**Strain along [0001] under uniaxial stress required for a target transverse strain of MgSiSbN (P3m1)**

Target: a transverse strain of 0.12 % for MgSiSbN (P3m1), within 0.02 %, set by strain along [0001] under uniaxial stress. Runs use RPBE in VASP 6.6.1. The choice of setting is restricted to -2, -1, +1 and +2 %.

Starting at +1 % gives -0.12 %.

The current value is too low. It is known that a crystal that is stretched in one direction usually shrinks across it, so the search moves to -1 % and obtains 0.12 %.

The result is within the tolerance, so the search stops here, after two runs.